In this example, the pressure is sought at which the mean nearest-neighbour distance of KNaZn2F6 (Fm-3m) reaches 2.1559 Å, within 0.0040 Å. The question is answered by calculations with PBE in CP2K. Calculations can be run only at the following settings: 0, 3, 6, 9 and 12 GPa.

First, the calculation is run at 6 GPa, giving 2.1690 Å. The result obtained so far is too high. This can be corrected by using the fact that pressure usually brings the atoms closer together. On that basis 9 GPa is chosen, giving 2.1480 Å. The target of 2.1559 Å lies between the results for the neighbouring settings 6 GPa and 9 GPa, but neither result is within the tolerance. No setting meets the target. The closest is 9 GPa, with 2.1480 Å. A straight line between the two results reaches the target at about 7.9 GPa.